Using the unnamed code with PBEsol, we locate the pressure at which Ge (Pm-3n) reaches a density of 6.74 g/cm³ to within 0.03 g/cm³. The available settings are limited to -2, -1, 0, 0.3, 0.7, 1.5, 3, 5, 7.5 and 10 GPa.

We start at 0 GPa and obtain 6.40 g/cm³. The current value is too low. Since pressure raises the density, the next run uses 0.7 GPa and gives 6.46 g/cm³. A linear estimate from the last two runs places the target near 3.97 GPa. We run the closest available setting, 3 GPa, and obtain 6.65 g/cm³. From a straight line through the two most recent runs, the target lies at roughly 4.09 GPa. At 5 GPa, the closest available setting, we find 6.81 g/cm³. The search ends without a match. The neighbouring settings 3 GPa and 5 GPa bracket the target of 6.74 g/cm³, yet both results lie outside the tolerance. 5 GPa comes closest, at 6.81 g/cm³, and a straight line between the two results crosses the target near 4.13 GPa.